Among 10 crystals that contain selenium, we searched for one with a density of states near the Fermi level of 0.198 states/eV per atom, within 0.020 states/eV per atom, calculating the density of states near the Fermi level with WC in GPAW 26.7.0 for one candidate at a time. The crystal structures had been relaxed with PBEsol before these calculations.

For all candidates, the mean atomic mass was available beforehand and is listed below.

| candidate | mean atomic mass (u) |
|---|---|
| VAuSeO (Pmm2) | 85.7 |
| K2ZrWSe6 (P4/mmm) | 82.7 |
| TiSnSe (P3m1) | 81.8 |
| V2Se5 (I4/mmm) | 71.0 |
| MgHgSe2 (P-6m2) | 95.7 |
| V2SeO2 (I4_1md) | 42.6 |
| Ba2NiPtSe6 (P-3m1) | 100.2 |
| HfSnSe4 (P-4m2) | 102.2 |
| InSe (Pnma) | 96.9 |
| V3Te2Se (P-6m2) | 81.2 |

The selection relied on a trend observed earlier for crystals that contain selenium: where the mean atomic mass was higher, the density of states near the Fermi level was mostly lower.

The calculation for Ba2NiPtSe6, the first candidate, yielded 0.397 states/eV per atom. As the result was too high, HfSnSe4 followed, with a higher mean atomic mass of 102.2 u. It gave 0.202 states/eV per atom. This crystal was therefore identified as the one sought, and the search ended after two runs.